### Finding the share of P replaced by As that gives BP (wurtzite) a target cohesive energy

We want the cohesive energy of BP (wurtzite) to come to 4.62 eV/atom, give or take 0.03 eV/atom, and we look for the share of P replaced by As that does this. Each run is an r2SCAN calculation in VASP. We can only run the calculation at the following settings: 0, 25, 50 and 100 %.

The first run, at 50 %, gives 4.92 eV/atom. That is too high, and from a single run we cannot tell which way to go. A second run at 25 % gives 5.08 eV/atom. Fitting a straight line through the last two results gives about 97 %. The next run is at 100 %, as close as we can get, and it gives 4.62 eV/atom. Since this lies within the tolerance, we stop here.